Calculations with optB88-vdW in VASP 6.6.1 are run on one candidate at a time to find which of 15 crystals that contain tellurium has a mean nearest-neighbour distance of 2.66 Å, within 0.02 Å.

The table below gives the mean atomic mass of each candidate, which was already known before the search began.

| candidate | structure | mean atomic mass (u) |
|---|---|---|
| Ga2TeSe | R3m | 87 |
| Sn4TeSeS2 | C2/m | 93 |
| In2TeSe | R3m | 109 |
| Sn2TeSe | R-3m | 111 |
| InCuTe2 | I-42d | 108 |
| Ca2TeSe | P-6m2 | 72 |
| LuTe | WC type | 151 |
| PdTe2 | Pa-3 | 121 |
| MgHgTeSe | R3m | 108 |
| Cd4TeSe3 | P-43m | 102 |
| Cd2TeS | R3m | 96 |
| Al2TeSe | R3m | 65 |
| Cu3TeC | Pmmm | 66 |
| Ga2TeS | P4/mmm | 75 |
| CdTe | rock salt | 120 |

Since earlier results for crystals that contain tellurium show that those with a higher mean atomic mass mostly also have a larger mean nearest-neighbour distance, the mean atomic mass served as a guide in choosing the next candidate.

1. The first candidate is Ga2TeSe, which gives 2.53 Å.
2. Being below the target, this calls for a higher mean atomic mass. The next candidate is therefore Cd4TeSe3, whose mean atomic mass of 102 u leads to 2.71 Å.
3. The last two results, joined by a straight line, point to a mean atomic mass of about 98 u. Since Cd2TeS comes nearest among those left, with 96 u, it is calculated next and gives 2.66 Å.

With this the search ended, since this crystal meets the target of 2.66 Å, after three runs in total.